### Finding a crystal with a given band gap on the k-point mesh among crystals of space group Imma that contain oxygen

In this example we search 13 crystals of space group Imma that contain oxygen for a band gap on the k-point mesh of 1.9 eV, allowing 0.1 eV, and we calculate the band gap on the k-point mesh of one candidate at a time with PBE+U in VASP 6.6.1. Gaps under 0.1 eV are given as zero.

Before starting, we list the formation energy of each candidate, which is known from earlier calculations.

| candidate | formation energy (eV/atom) |
|---|---|
| Y2FeSbO7 | -2.897 |
| VMnAlO4 | -2.734 |
| CoCuGeO4 | -1.514 |
| V2Cu2PtO7 | -1.589 |
| Co2CuO4 | -1.189 |
| Li2CrNiO4 | -1.975 |
| MnCo3Ge2O8 | -1.761 |
| VAlFeO4 | -2.586 |
| ZnCrNiO4 | -1.765 |
| LiMnNiO4 | -1.725 |
| V2Sb2O7 | -1.917 |
| LiVCuO4 | -1.964 |
| LiTiFeO4 | -2.629 |

For crystals of space group Imma that contain oxygen, earlier results suggest that the formation energy and the band gap on the k-point mesh tend to move in opposite directions: a higher formation energy mostly comes with a smaller band gap on the k-point mesh. This helps us choose among the candidates.

Our first choice is MnCo3Ge2O8, for which we obtain 1.0 eV. Since the value is too low, the search turns to a lower formation energy, choosing VAlFeO4 (-2.586 eV/atom). It gives 1.6 eV. As the last result is too low, we pick VMnAlO4, whose formation energy of -2.734 eV/atom is lower, and find 1.9 eV. This crystal thus meets the target of 1.9 eV within the tolerance, and the search is complete after three runs.